To identify which of 12 crystals of space group R3m that contain sulfur reaches a band gap of 1.630 eV, within 0.070 eV, the candidates are calculated in turn with LDA (VWN) in FLEUR. The geometries were taken from an earlier relaxation with PBEsol. The mean atomic mass of each candidate is already known and is listed below.

| candidate | mean atomic mass (u) |
|---|---|
| MgPbSeS | 86 |
| VCu3Se3S | 64 |
| CdPbSeS | 108 |
| ZnPbSeS | 96 |
| Zn2SeS | 60 |
| CdPb3Se2S2 | 120 |
| CrAgS2 | 56 |
| ZnGaPS | 50 |
| YAuSO | 83 |
| MgZn2BeS4 | 37 |
| Hg2TeS | 140 |
| CsRbSI3Br3 | 97 |

Earlier results for crystals of space group R3m that contain sulfur show that a higher mean atomic mass mostly goes with a smaller band gap. This is used to guide the choice.

CsRbSI3Br3 is calculated first and yields 0.662 eV. Too low a value is obtained, so the search moves to a lower mean atomic mass. For Zn2SeS, with 60 u, the result is 1.309 eV. A straight line through the last two results places the target at a mean atomic mass of about 42 u. Of the remaining candidates, MgZn2BeS4 comes nearest (37 u) and gives 2.557 eV. With a straight line through the last two results, the target is placed at a mean atomic mass of about 54 u. Of the candidates left, CrAgS2 is nearest, at 56 u, and the result is 0.283 eV. From a linear estimate through the last two results, the target corresponds to a mean atomic mass of about 45 u. The closest remaining candidate is ZnGaPS, with 50 u, which yields 1.653 eV. This crystal matches the target of 1.630 eV, and the search is stopped.